Among 12 crystals of space group P-6m2 that contain carbon, the one with an elastic constant C12 of 113.16 GPa, within 5.00 GPa, is sought. Candidates are calculated one after another with MACE-MPA-0, using MACE 0.3.16.

The candidates and their mean nearest-neighbour distances, taken from earlier calculations, are as follows.

```
candidate	mean nearest-neighbour distance (Å)
Na6CS	2.73
Nb2WCN2	2.19
Hf4ZnPbC2	2.46
SiC	1.77
Ti4ZnPbC2	2.33
Nb4WC2N3	2.22
Ga2CO	2.07
TiNb3C2N2	2.20
In2CO	2.27
ZrTa8AlC6	2.29
Zr4ZnPbC2	2.50
AlGaW4C2	2.27
```

For crystals of space group P-6m2 that contain carbon, a larger mean nearest-neighbour distance has in earlier results usually been accompanied by a lower elastic constant C12. The next candidate was selected accordingly.

For the first candidate, TiNb3C2N2, the elastic constant C12 comes out as 209.38 GPa.

Since the result is too high, Zr4ZnPbC2 is chosen next for its larger mean nearest-neighbour distance of 2.50 Å. Its calculated value is 92.68 GPa.

By a straight line through the last two points, the target corresponds to a mean nearest-neighbour distance of about 2.45 Å. Hf4ZnPbC2, with 2.46 Å, is the closest of the remaining crystals and gives 102.34 GPa.

This result is too low, so a crystal with a smaller mean nearest-neighbour distance is taken next: Ti4ZnPbC2, with 2.33 Å. It gives 117.17 GPa.

This crystal is therefore the one sought.